Crystals of space group P-6m2: screening for a target longitudinal speed of sound

This entry records a search among 10 crystals of space group P-6m2 for one with a longitudinal speed of sound of 3.88 km/s, to within 0.20 km/s. Candidates are calculated one after another using PET-OMAD-S in UPET 0.3.1. The candidates and their mean nearest-neighbour distance, as obtained in earlier calculations, are as follows.

```
candidate	mean nearest-neighbour distance (Å)
TaNbP2	2.520
Ta3MoN4	2.202
VWN2	2.108
Zr4AlInN2	2.445
NiRh3	2.574
NbMo2CN2	2.179
Cd3Pb3B2C2	2.383
InCuAg2	2.736
In2Ag3Au3	2.907
InAu2Sn	2.797
```

In earlier work on crystals of space group P-6m2, crystals with a larger mean nearest-neighbour distance have mostly shown a lower longitudinal speed of sound. The next candidate is chosen with this in mind. The search began with In2Ag3Au3. Its longitudinal speed of sound came out as 3.28 km/s. The value lies below the target. The next calculation was for InAu2Sn, which has a smaller mean nearest-neighbour distance (2.797 Å), and the result was 3.12 km/s. Against expectation, InAu2Sn gave a result further from the target. The mean nearest-neighbour distance does not account for everything, and the search goes on. As the value is too low, the search moved to a smaller mean nearest-neighbour distance, choosing InCuAg2 (2.736 Å). The calculation gave 3.78 km/s. This identifies the crystal in question, and no further candidates were examined.